# Screening of single layers for a target value of electron affinity

The aim is to identify which of 10 single layers has an electron affinity of 5.13 eV, within 0.03 eV. The electron affinity is calculated for one candidate at a time with PBE in GPAW. The geometries were taken from an earlier relaxation with PBEsol.

Values of band gap from earlier calculations are given for all candidates in the following table.

| candidate | band gap (eV) |
|---|---|
| InSbS3 | 1.4 |
| Hf2SeS3 | 0.7 |
| Zr2HfS6 | 1.0 |
| Hf3Se2S4 | 0.8 |
| CrBr3 | 1.7 |
| ZrSe2 | 0.4 |
| CrCl3 | 1.9 |
| Sc2Te2Se | 0.1 |
| CrI3 | 1.4 |
| InS | 2.0 |

For single layers, earlier results indicate that the electron affinity is mostly smaller where the band gap is larger. The candidates are chosen on this basis.

1. Starting with InSbS3, a value of 4.58 eV was obtained.
2. Being below the target, the result points to a smaller band gap. For ZrSe2 (band gap 0.4 eV), the calculation gave 5.12 eV.

With this result inside the tolerance, the search among the crystals was concluded after two runs.